Find, with PBEsol in Quantum ESPRESSO 7.5, the strain along [010] under uniaxial stress that gives MgSO4 (Cmcm) a band gap of 5.65 eV within 0.01 eV. The calculations can be run at 0, +0.8, +1.6 and +2.4 % and at no other setting.

A first run at +2.4 % yields 5.62 eV. Since the first run, at an end setting, already gave a value that is too low, only one side is left. Next: +1.6 %, giving 5.65 eV. The result is close enough to 5.65 eV, so the search is complete after two runs.